## Finding a crystal with the right Young's modulus among crystals of space group Fm-3m

Which of 9 crystals of space group Fm-3m has a Young's modulus of 99.20 GPa, within 10.00 GPa? We calculate the Young's modulus with LDA in SIESTA, one candidate at a time. From earlier calculations, we already know the volume per atom of each candidate. They are listed here.

| candidate | volume per atom (Å³) |
|---|---|
| Sr2SiGeO6 | 10.208 |
| BaSrTi2O6 | 11.926 |
| TiSnF6 | 18.629 |
| TiSnCl6 | 32.286 |
| TiSnBr6 | 37.924 |
| Li3As | 13.627 |
| Ba2TiSnO6 | 13.050 |
| Sr2CaMoO6 | 13.462 |
| TiSnPb2O6 | 12.557 |

A useful pattern from earlier results: among crystals of space group Fm-3m, a larger volume per atom mostly comes with a lower Young's modulus. We will use this as a guide.

The first candidate is TiSnPb2O6, and its Young's modulus comes out as 179.16 GPa. Too high. The next candidate should have a larger volume per atom, so we take TiSnF6, at 18.629 Å³, and get 43.53 GPa. From a linear estimate through the last two points, the target lay near a volume per atom of 16.137 Å³. The nearest candidate left was Li3As, with 13.627 Å³. Its result was 92.94 GPa. This lies within the tolerance, so the search ends with this crystal.